Calculations with PBE+rVV10L in VASP determine the pressure at which the volume per atom of Re3B (Cmcm) comes to 12.22 Å³, within 0.02 Å³. The available settings are limited to 0, 4, 8 and 12 GPa.

A first calculation at 0 GPa yields 12.48 Å³.

So far the value was too high. The next setting, 4 GPa, lies on the side indicated by the fact that pressure lowers the volume per atom. Its result was 12.35 Å³.

A straight line through the last two runs reaches the target at about 8.0 GPa. The nearest available setting, 8 GPa, gives 12.23 Å³.

This meets the target of 12.22 Å³ within the tolerance, and the search stops after three runs.